### Solution sheet: density of crystals of space group R3m that contain selenium

Among 13 crystals of space group R3m that contain selenium, which one has a density of 7.222 g/cm³, within 0.100 g/cm³? Calculations with r2SCAN in VASP check one candidate at a time. The mean atomic mass of each candidate is already known:

```
candidate    mean atomic mass (u)
Cd7Se3S4                     82.3
Hg2SeS                      128.1
AlCdAsSe                     73.3
ZnCdSe2                      83.9
Zn2SeS                       60.4
TaCu3Se3S                    80.1
Cd2SeS                       84.0
MgCd3SeS3                    67.1
SnPbSe2                     121.0
Zn6CdTe4Se3                  89.4
HgCdSe2                     117.7
MgHgSe2                      95.7
ZnAlAsSe                     61.6
```

Earlier results for crystals of space group R3m that contain selenium help here. In these, the density is mostly higher when the mean atomic mass is higher.

We begin with MgCd3SeS3 and get 4.364 g/cm³. This is too low, so we need a higher mean atomic mass. Hg2SeS has 128.1 u. Its result is 7.623 g/cm³. Draw a straight line through the last two results. It meets the target at a mean atomic mass of about 120.6 u. So we try SnPbSe2, whose mean atomic mass is 121.0 u. It gives 6.750 g/cm³. Step back over the results. The rule and the values so far bound the mean atomic mass from 121.0 u to 128.1 u. No untried candidate fits inside these bounds. Best value reached: 7.623 g/cm³, for Hg2SeS. Runs made in total: three runs.